### Adjusting the biaxial strain in the (0001) plane to obtain a given density in TiVN2 (R-3m)

I looked for the biaxial strain in the (0001) plane at which the density of TiVN2 (R-3m) reaches 5.822 g/cm³, within 0.008 g/cm³, by calculating it with PET-OMat-S in UPET 0.3.1. Only -2.25, -1.5, -0.75 and 0 % can be used as settings.

I started at -2.25 %, which gives 5.878 g/cm³. The value so far is too high. Since stretching a crystal usually lowers its density, I moved to -1.5 %, which gave 5.826 g/cm³. The value is within the tolerance, so the search was complete after two runs.